Which of 12 crystals of space group Pm-3m that contain carbon had a Debye temperature of 312 K, within 20 K? To find out, we calculated the Debye temperature of one candidate at a time, using PET-MAD-S 1.6 in UPET.

Earlier calculations had given us the mean nearest-neighbour distance for each candidate. The table below lists them.

```
candidate  mean nearest-neighbour distance (Å)
La3ScC                                  2.8560
La3AlC                                  2.8022
In4CN3                                  2.3440
Ti3TaC4                                 2.1879
TaV3C4                                  2.1277
La3PbC                                  2.8168
HfTa3C4                                 2.2487
Ca3TeC                                  2.7035
La3YC                                   2.8869
Mg3GaC                                  2.3657
Hf4C3N                                  2.3060
Sc3CdC                                  2.4511
```

Among crystals of space group Pm-3m that contain carbon, a larger mean nearest-neighbour distance had mostly gone together with a lower Debye temperature in earlier results. This pattern helped us decide which candidate to try.

The search started with Hf4C3N. The calculation gave 527 K. We were above the target. Following the rule of thumb, we tried Ca3TeC, whose mean nearest-neighbour distance of 2.7035 Å is larger. The result was 390 K. This was too high, so next we chose a crystal with a larger mean nearest-neighbour distance: La3PbC, whose mean nearest-neighbour distance is 2.8168 Å. It gave 250 K. A straight line through the last two results gave about 2.7666 Å for the mean nearest-neighbour distance we needed. The closest candidate still available was La3AlC, at 2.8022 Å, and it gave 303 K. The value lay within the tolerance, so this crystal was the one, and the search was complete after four runs.